The formation energy of crystals of three elements and a search for a target value

Here the question is which of 15 crystals of three elements has a formation energy of -1.31 eV/atom, within 0.09 eV/atom. To answer it, I calculate the formation energy with WC in SIESTA, one crystal at a time.

From earlier calculations I already know the volume per atom of each candidate:

```
candidate  structure  volume per atom (Å³)
NaCuO         P4/mmm                 13.89
NiPtSi2       Pmn2_1                 13.61
LiNbO3           R-3                 11.13
NaCuAs      P6_3/mmc                 20.11
TaNb3Sb4        Pmm2                 21.13
SiGeSn2           Pm                 28.11
HfTi3N4        Pm-3m                  9.99
Li4HN         I4_1/a                  9.82
Sc4In3N7        R-3m                 11.91
FeRuSe4         P2/m                 17.48
CuAgSn2         Pnnm                 20.70
ZnSnSb2        I-42d                 31.91
Al6SbAs5          Cm                 24.14
MgNi4Ge        P-6m2                 11.85
MgGa2Sb2        R-3m                 26.39
```

Earlier results on crystals of three elements link a larger volume per atom to a higher formation energy in most cases, and I rely on that when picking candidates. My first calculation is for SiGeSn2, and it gives 0.10 eV/atom. Too high, so the next candidate should have a smaller volume per atom. I pick NaCuO, with 13.89 Å³, which gives -0.93 eV/atom. To bring the value down, I go to a crystal with a smaller volume per atom: HfTi3N4 (9.99 Å³). It gives -2.17 eV/atom. The linear estimate from the last two results is a volume per atom of about 12.69 Å³. Among the remaining crystals, Sc4In3N7 with 11.91 Å³ is nearest, and its result is -1.31 eV/atom. With this crystal I have found the one with -1.31 eV/atom, after four runs in all.